Our question: at what biaxial strain in the (100) plane does the volume per atom of Sc3Ga2N5 (I4/mmm) reach 10.880 Å³, within 0.020 Å³? We answer it with PBEsol calculations in VASP 6.6.1. We can only run the calculation at a fixed set of settings. These are 0, +1, +2 and +3 %.

First try: +1 %. This gives 10.724 Å³.

So far the value is too low. Since stretching a crystal usually gives it more volume, the search moves to +2 %. That run gives 10.887 Å³.

This is within the tolerance, and the search ends. In total we made two runs.